For MnFeNiPt (Pmmm), which strain along [100] under uniaxial stress brings the maximum atomic spin moment to 3.051 μB, within 0.010 μB? We calculate it with LDA, using GPAW. The atoms sit where a prior PBE relaxation put them. The available runs are at -3, -1.5, 0, +1.5 and +3 % only.

Run one, at +3 %: 2.872 μB. The first run used a setting at the end of the range. Its result was too low. Only settings on one side remain. The next run uses 0 %. It gives 2.999 μB. A linear estimate through the last two runs points to about -1.2 %. We run the nearest setting, -1.5 %, and obtain 3.052 μB. That is inside the tolerance. No further runs are needed.